We are looking for a crystal among 13 crystals of space group R3c whose band gap is 4.47 eV, to within 0.20 eV. Each candidate is calculated with PBEsol in SIESTA 5.4.2, one after the other. Below are the values of mean nearest-neighbour distance for all candidates, as obtained in earlier calculations.

| candidate | mean nearest-neighbour distance (Å) |
|---|---|
| ZrMnO3 | 2.056 |
| LiBiO3 | 2.050 |
| GaInS3 | 2.426 |
| MnSnO3 | 2.073 |
| HgPbF3 | 2.461 |
| LiTaSe3 | 2.483 |
| ZnGeO3 | 1.908 |
| NaNbSe3 | 2.524 |
| LuAlO3 | 1.942 |
| LiSbS3 | 2.506 |
| ScBiO3 | 2.120 |
| NaSbS3 | 2.543 |
| CrBiO3 | 2.051 |

Among crystals of space group R3c, a larger mean nearest-neighbour distance has mostly gone together with a smaller band gap in earlier results. That trend helps decide which candidate to try next. Our first calculation was for NaNbSe3. Its band gap is 0.58 eV. Since the value is too low, we picked LuAlO3, which has a smaller mean nearest-neighbour distance of 1.942 Å. The result is 5.14 eV. A linear estimate from the two most recent results gives a mean nearest-neighbour distance of about 2.028 Å. The nearest remaining crystal is LiBiO3, with 2.050 Å, and it gives 0.63 eV. After three runs, we stop here without a suitable crystal. To meet the target of 4.47 eV, the mean nearest-neighbour distance should lie between 1.942 Å and 2.050 Å, as both our results and the search rule indicate. No remaining candidate has mean nearest-neighbour distance in that interval. The closest we came was LuAlO3, with 5.14 eV.